At which share of Si replaced by Ge does the lattice parameter a of CdSiAsP (Cc) come to 8.2128 Å, within 0.0050 Å? Calculations with PBEsol in VASP are used to answer this. Results can be obtained for 0, 25, 50, 75 and 100 %, and for no setting in between or beyond.

The search begins at 100 %, which gives 8.2567 Å. The first run used the setting at one end of the range. Its value was too high. Only settings on one side are left, so 75 % is next. It gives 8.2338 Å. Fitting a straight line to the last two results puts the target near 52 %. The run is made at 50 %, the nearest available setting, giving 8.2116 Å. The value falls inside the tolerance, which ends the search.